The task is to find the strain along [0001] under uniaxial stress at which the mean nearest-neighbour distance of Ga3In4As6P (R3m) reaches 2.5416 Å, within 0.0008 Å. We answer it with PBE calculations in VASP 6.6.1. Calculations are available only at -1.5, -1, -0.5 and 0 %, so the answer has to be chosen from among these settings.

Starting at -1.5 %, the result is 2.5362 Å. The result up to now is too low. It is known that stretching a crystal usually moves its atoms apart, so the setting should be changed in that sense, and we therefore try -0.5 %, obtaining 2.5441 Å. Drawing a straight line through the last two results, we expect the target near -0.82 %. We therefore run at -1 %, the closest available setting, and obtain 2.5401 Å. Although 2.5416 Å falls between the results for the neighbouring settings -1 % and -0.5 %, neither of them comes within the tolerance, so the search ends without a match. Of the two, -1 % comes closest with 2.5401 Å, and interpolating linearly between them puts the target near -0.81 %.